At which pressure does the density of ZrNi (Cmcm) reach 7.688 g/cm³, within 0.030 g/cm³? Calculations with PBEsol in VASP 6.6.1 answer this. Runs are possible at 0, 5, 10 and 15 GPa and at no other setting.

Starting at 5 GPa, we obtain 7.948 g/cm³. The value so far is too high. Since pressure raises the density, the next setting to try is 0 GPa, which gives 7.703 g/cm³. No more runs are needed, since this result is within the tolerance of the target.